Using MACE at the MACE-MPA-0 level, we looked for a crystal among 12 films with (010) faces that contain boron whose surface energy is 2.316 J/m², within 0.090 J/m², one calculation at a time.

Earlier calculations give the mean nearest-neighbour distance of each candidate:

| candidate | crystal structure | film | mean nearest-neighbour distance (Å) |
|---|---|---|---|
| ScNb2VB4(010) | Amm2 | 6.6 Å | 2.047 |
| AlBN2(010) | Cm | 5.3 Å | 1.534 |
| CoB(010) | Pnma | 4.6 Å | 1.967 |
| CoNiB(010) | Ima2 | 4.9 Å | 2.010 |
| MnFeB2(010) | Pmc2_1 | 4.0 Å | 1.876 |
| VMnB2(010) | Amm2 | 6.0 Å | 1.950 |
| Co2W2BP(010) | Pmn2_1 | 11.7 Å | 2.226 |
| LuRuB4(010) | Pbam | 11.4 Å | 1.946 |
| CuRuBC(010) | Amm2 | 5.3 Å | 1.861 |
| AlB3P2N2(010) | Cm | 6.1 Å | 1.661 |
| LaBO3(010) | P2_1/m | 5.1 Å | 1.574 |
| GaBSO2(010) | Ima2 | 18.0 Å | 1.677 |

Going by earlier results for films with (010) faces that contain boron, candidates with a larger mean nearest-neighbour distance should mostly have a higher surface energy, so the choice is made on that basis.

Starting with ScNb2VB4(010), we obtain 2.725 J/m². The result is above the target, so we moved to CoB(010), whose mean nearest-neighbour distance is smaller at 1.967 Å. It gives 2.656 J/m². Linearly, the target should lie at a mean nearest-neighbour distance of about 1.573 Å. The nearest remaining crystal is LaBO3(010) (1.574 Å), which gives 1.083 J/m². From the last two runs, a linear estimate points to a mean nearest-neighbour distance of about 1.882 Å. MnFeB2(010), with 1.876 Å, is closest among the rest and yields 2.640 J/m². The last two results, taken on a straight line, point to a mean nearest-neighbour distance near 1.813 Å. Next is CuRuBC(010), closest at 1.861 Å. It gives 1.398 J/m². The search ends without a match. Judging by the results so far and the rule that guided the search, the crystal sought should have a mean nearest-neighbour distance between 1.861 Å and 1.876 Å, but none of the untried candidates falls within that range. The closest result was that of MnFeB2(010), at 2.640 J/m².